We look for a crystal with a volume per atom of 11.0 Å³ within 0.4 Å³ among 10 crystals that contain aluminium. Each candidate gets its own PBE calculation in the unnamed code.

Each candidate comes with a known mean atomic mass, listed below.

| candidate | structure | mean atomic mass (u) |
|---|---|---|
| YAl2N3 | P4/mmm | 30.82 |
| Al4P | P6/mmm | 27.78 |
| AlH2 | I4_1/amd | 9.67 |
| AlH4 | Pm-3m | 6.20 |
| Al3Ir2 | Fmmm | 93.08 |
| AlB3P4 | P6mm | 22.91 |
| AlN | C2 | 20.49 |
| Al2BN3 | Cm | 17.80 |
| Al2BAs2 | I4/mmm | 42.92 |
| Al2P3 | Amm2 | 29.38 |

Among crystals that contain aluminium, a higher mean atomic mass mostly goes with a larger volume per atom, according to earlier results. This guides our choice of candidates.

Al3Ir2 comes first. Its volume per atom is 20.3 Å³. We need a lower mean atomic mass and take YAl2N3, with 30.82 u. It returns 12.3 Å³. A straight line through the last two results places the target at a mean atomic mass of about 20.70 u. Among the remaining candidates, AlN comes nearest, with 20.49 u, and gives 12.8 Å³. AlN goes against the rule of thumb and moves away from the target. The mean atomic mass alone does not decide, and we go on. We need a lower mean atomic mass and take AlH2, with 9.67 u. It returns 10.7 Å³. That matches the target 11.0 Å³ within the tolerance, and the search stops at this crystal after four runs.